Reaching a set strain normal to the plane in Zn5SeS4 (I-4m2) by changing the biaxial strain in the (001) plane

Target: a strain normal to the plane of -2.2 % for Zn5SeS4 (I-4m2), with a tolerance of 0.3 %. We vary the biaxial strain in the (001) plane and calculate each case with PET-OMat-S in UPET 0.3.1. Only -2.4, -1.2, +1.2 and +2.4 % are possible settings for a run here.

We start at +1.2 % and get -1.4 %.

The value so far is too high. Since a crystal that is stretched in a plane usually gets thinner across it, the next setting to try is +2.4 %, and it gives -2.8 %. The two neighbouring settings +1.2 % and +2.4 % give results on either side of -2.2 %, and both are outside the tolerance. +2.4 % is the nearer of the two, with -2.8 %. If we connect the two results with a straight line, it meets -2.2 % at about +1.9 %.